Finding the biaxial strain in the (110) plane that gives BN (zinc blende) a set isotopically pure lattice thermal conductivity at 300 K

Using PBEsol in GPAW, we searched for the biaxial strain in the (110) plane giving an isotopically pure lattice thermal conductivity at 300 K of 1868 W/(m K) for BN (zinc blende), to within 20 W/(m K). The available runs covered -3, -2, -1 and 0 % and no other settings.

We started at -2 %, which gave 2146 W/(m K). Too high, with no direction known from one run: the next run was at -3 % and gave 2248 W/(m K). Following a straight line through the previous two runs to about +0.7 %, we ran at the nearest setting, 0 %, and obtained 1873 W/(m K). This met the target: at 0 %, the result was 1873 W/(m K), reached in three runs.